Which biaxial strain in the (001) plane gives Ge2Sb2S5 (Cm) a density of 4.010 g/cm³, within 0.009 g/cm³? We answer this with MACE-MPA-0 calculations in MACE. We treat the settings as a discrete list: -2, -1, 0, +1 and +2 %. A run at any value outside this list is not possible.

We begin at −2 %, which gives 4.123 g/cm³.

So far the result is too high. We know that stretching a crystal usually lowers its density. This points us to −1 %, and the run there gives 4.069 g/cm³.

A straight line through the last two runs reaches the target at about +0.1 %. The nearest available setting is 0 %, which gives 4.011 g/cm³.

The result matches 4.010 g/cm³ within the tolerance, which ends the search.